The aim is to find which of 13 crystals that contain boron has a density of 3.5 g/cm³, to within 0.3 g/cm³. The density is calculated for one candidate at a time with PBE in VASP.

The table below lists the known mean atomic mass of each candidate.

```
candidate     structure  mean atomic mass (u)
BAs               I-4m2                 42.87
SrTlB6           P4/mmm                 44.61
Si3B5             P-4m2                 17.29
Li2B3             P-3m1                  9.26
Zr7B               R-3m                 81.17
ScBe4Al2B3        P-6m2                 16.74
InB3As4            Pmm2                 55.87
Al3BAs4           I-42m                 48.93
BBi           NiAs type                109.89
NbB2P3           P6/mmm                 34.57
BBi         zinc blende                109.89
BeB2N              Cmmm                 11.16
B2As               C2/m                 32.18
```

Among crystals that contain boron, a higher mean atomic mass has mostly gone with a higher density in earlier results. This trend is used to choose which candidate to try.

The search starts with InB3As4, which gives 5.4 g/cm³. The result lies above the target. The next choice, B2As, has a lower mean atomic mass of 32.18 u and gives 4.4 g/cm³. Drawing a straight line through the two latest results gives a mean atomic mass of about 10.86 u. BeB2N, with 11.16 u, is the nearest of those remaining and gives 2.5 g/cm³. A straight line through the two most recent results gives an estimated mean atomic mass of 22.22 u for the target. Si3B5, whose mean atomic mass of 17.29 u is the nearest available, gives 2.5 g/cm³. No crystal meeting the requirement was identified. The results gathered so far, together with the selection rule, indicate a mean atomic mass in the range 17.29 u to 32.18 u. There is no untried candidate in that range. Of the crystals examined, B2As came nearest, at 4.4 g/cm³.